Among 11 crystals that contain bromine, one with a density of 3.711 g/cm³, within 0.100 g/cm³, was searched for by calculating candidates one by one with PET-OMAD-S in UPET. Already known for all candidates, the mean atomic mass is shown below.

| candidate | mean atomic mass (u) |
|---|---|
| Na3I2Br (P4/mmm) | 67.1 |
| CsKAgBiBr6 (F-43m) | 96.8 |
| Cs2Ba2BrCl5 (Cmmm) | 79.8 |
| Li5BrCl4 (Immm) | 25.6 |
| Cs2BrCl (Heusler) | 95.3 |
| Pb4IBr7 (Cm) | 126.3 |
| BaBiBrO2 (I4mm) | 91.6 |
| NaSr2CBr (P4mm) | 58.0 |
| SrHBr (P4/nmm) | 56.2 |
| LiBr (NiAs type) | 43.4 |
| Cs2YAgBr6 (Fm-3m) | 94.2 |

Guided by earlier results for crystals that contain bromine, candidates were chosen on the basis that a higher mean atomic mass mostly goes with a higher density among them.

With SrHBr as the first candidate, the density is 4.483 g/cm³.

Being too high, the value calls for a lower mean atomic mass. For LiBr, with 43.4 u, the result is 3.654 g/cm³.

The search among crystals stopped here, with the sought crystal identified after two runs.